# The search for a given effective electron mass among crystals of three elements

Among 12 crystals of three elements, one with an effective electron mass of 0.204 mₑ within 0.030 mₑ is sought. Candidates are calculated one after the other with PBE using CP2K 2026.2.

Previous calculations have established the band gap of each candidate. The table below presents these values.

| candidate | band gap (eV) |
|---|---|
| ScAl2N3 (P3m1) | 2.917 |
| Si5GeC6 (P31m) | 2.582 |
| Si5SnC6 (P31m) | 2.647 |
| GaAsO4 (P3_121) | 3.000 |
| LaLuF6 (P2/m) | 6.855 |
| CsCu2Br3 (Cmcm) | 1.474 |
| HfTiO4 (Pmmn) | 2.245 |
| ScGaO3 (R3m) | 1.941 |
| MgZnO2 (P-4m2) | 1.716 |
| ZrHfO4 (P-4m2) | 4.336 |
| K2AgBi (Cmcm) | 0.748 |
| Sn2TeS (Pm) | 0.423 |

The choice of candidates draws on earlier results for crystals of three elements, which indicate that a larger band gap mostly goes together with a larger effective electron mass.

1. For ScAl2N3, the first crystal considered, the effective electron mass comes out as 1.073 mₑ.
2. Since the result exceeds the target, the next candidate is chosen with a smaller band gap. This is Sn2TeS, with a band gap of 0.423 eV, and its calculation yields 0.221 mₑ.

With this result, the crystal sought has been found, the target of 0.204 mₑ having been met after two runs.